The question was at which share of Br replaced by Cl the formation energy of CsScBr3 (cubic perovskite) reached -2.03 eV/atom, within 0.01 eV/atom. I answered it with calculations using PBEsol in GPAW. The calculations could only be run at 0, 33.3, 66.7 and 100 %.

The starting point was 66.7 %, and the run there gave -1.95 eV/atom.

The value was above the target, but a single run gave no direction, so I tried 33.3 % as well. That gave -1.87 eV/atom.

The result moved the wrong way, so the next setting was 100 %, on the opposite side. It gave -2.03 eV/atom.

The result was within the tolerance, which ended the search after three runs.